Finding the right share of Al replaced by In for a chosen bulk modulus in AlFeCo2 (Heusler)

Calculations with PBEsol, run in the unnamed plane-wave code, are used here to find the share of Al replaced by In that brings the bulk modulus of AlFeCo2 (Heusler) to 197 GPa within 2 GPa. The search is confined to 0, 33.3, 66.7 and 100 %, as these are the only settings at which runs can be made.

The first run, at 100 %, gives 186 GPa. A shortfall at the very edge of the range tells us where not to look. The search therefore continues on the one remaining side with 33.3 %, which returns 202 GPa. A straight line through the last two runs reaches the target at about 54 %. The nearest available setting is 66.7 %, which gives 193 GPa. No available setting hits the target. Between the neighbouring settings 33.3 % and 66.7 %, the results bracket 197 GPa without either being close enough. Of the pair, 66.7 % comes nearest, at 193 GPa. Drawing a straight line between the two results suggests the target would be met at about 52 %.